The question is which of 10 crystals that contain zinc has a longitudinal speed of sound of 5.40 km/s, to within 0.08 km/s. The longitudinal speed of sound is calculated for one candidate at a time with the unnamed plane-wave code at the PBEsol level. The table below lists the volume per atom of each candidate, taken from calculations carried out previously.

\begin{tabular}{lrr}
\hline
candidate & structure & volume per atom (Å³) \\
\hline
ZnNiSn2 & P-3m1 & 18.67 \\
Mg2ZnHgTeS3 & Cm & 24.43 \\
Zn2CdC3N6 & C2/m & 11.27 \\
ZnCu2GeTe4 & I-42m & 26.59 \\
Mg2ZnCdSe4 & I-42m & 25.59 \\
ZnGa2SiAs4 & I-42m & 21.97 \\
ZnCu2GeSe4 & I-4 & 21.39 \\
Ti2ZnSn & Pmmm & 16.70 \\
MgZnSiS4 & Imma & 18.53 \\
MgZnCd2TeSe3 & P1 & 27.51 \\
\hline
\end{tabular}

Which candidate to try is decided with reference to crystals that contain zinc, for which earlier work shows that a larger volume per atom is mostly accompanied by a lower longitudinal speed of sound.

The first candidate is Zn2CdC3N6, whose longitudinal speed of sound comes out at 5.88 km/s.

As the result exceeds the target, the next candidate should have a larger volume per atom. Ti2ZnSn, with 16.70 Å³, yields 5.37 km/s.

This is the crystal that was sought, and the search ends after two runs.